**Screening crystals of space group P4/mmm for a target maximum zone-centre phonon frequency without LO shift**

Which of the 11 crystals of space group P4/mmm has a maximum zone-centre phonon frequency without LO shift of 2158 cm⁻¹, to within 10 cm⁻¹? The maximum zone-centre phonon frequency without LO shift is calculated for one candidate at a time with PET-MAD-S 1.6 in UPET. Earlier calculations give the following values of mean nearest-neighbour distance for the candidates.

| candidate | mean nearest-neighbour distance (Å) |
|---|---|
| Cs2YAgCl6 | 2.805 |
| K2GeSnCl6 | 2.848 |
| RbN3 | 1.658 |
| Na2CuBiF6 | 2.263 |
| Lu6ZnPbC2 | 2.540 |
| InBiN2 | 2.449 |
| Ba3ZnP2S | 2.735 |
| Hf2SeSCl4 | 2.484 |
| TiAlPt2 | 2.670 |
| Cd6TeSe2S3 | 2.756 |
| TaWGe4 | 2.719 |

Among crystals of space group P4/mmm, a larger mean nearest-neighbour distance has mostly gone with a lower maximum zone-centre phonon frequency without LO shift in earlier results. The search uses this to decide which candidate to try.

The search starts with Cs2YAgCl6. Its maximum zone-centre phonon frequency without LO shift comes out at 292 cm⁻¹. As the value falls short of the target, a crystal with a smaller mean nearest-neighbour distance is chosen next. This is RbN3, at 1.658 Å, and the result is 2162 cm⁻¹. With this result inside the tolerance, the crystal sought has been found.